**Finding the pressure that gives WC (WC type) its target lattice parameter a**

At which pressure does the lattice parameter a of WC (WC type) hit 2.912 Å, within 0.001 Å? We find out by running PET-OMat-S calculations in UPET. We can run the calculations at 0, 2.5, 5 and 7.5 GPa and at no other settings.

Starting point: 0 GPa, which gives 2.927 Å. So far the result is too high. We know that pressure usually shortens the lattice parameters, so that points to 2.5 GPa as the next setting. It gives 2.920 Å. From the last two runs, a linear estimate lands at about 5.4 GPa. The closest setting we can use is 5 GPa. Result: 2.913 Å. That is inside the tolerance, so the search stops here after three runs.